The target here is a mean nearest-neighbour distance of 2.601 Å for TaWMo2Si8 (Cmm2), accepted within 0.001 Å. Runs at different values of the pressure are calculated with SevenNet-l3i5 in SevenNet until one meets it. Runs are available only at the following settings: 0, 1.5, 3 and 6 GPa.

The starting point is 0 GPa, and the result there is 2.626 Å. A result that is too high can be corrected with a known relation, namely that pressure usually brings the atoms closer together. Following it, the search continues at 1.5 GPa, which gives 2.619 Å. From the last two runs, a linear estimate puts the target at about 5.4 GPa. The run is made at 6 GPa, the nearest available setting, and gives 2.600 Å. The search is complete after three runs, because this value is within the tolerance.